Finding the strain along [111] under uniaxial stress that gives CrN (rock salt) a chosen density

Using PBE in VASP 6.6.1, we look for the strain along [111] under uniaxial stress at which the density of CrN (rock salt) equals 6.15 g/cm³ to within 0.01 g/cm³. For this question the available settings are -3, -2, -1 and 0 %. Intermediate values cannot be run.

We start at 0 % and obtain 6.13 g/cm³. The result so far is too low, and stretching a crystal usually lowers its density. On that basis the search continues with -2 %, which returns 6.19 g/cm³. The last two points, joined by a straight line, suggest about -0.7 %. We take the nearest available setting, -1 %, which gives 6.15 g/cm³. This meets the target of 6.15 g/cm³ within the tolerance, so no further runs are needed.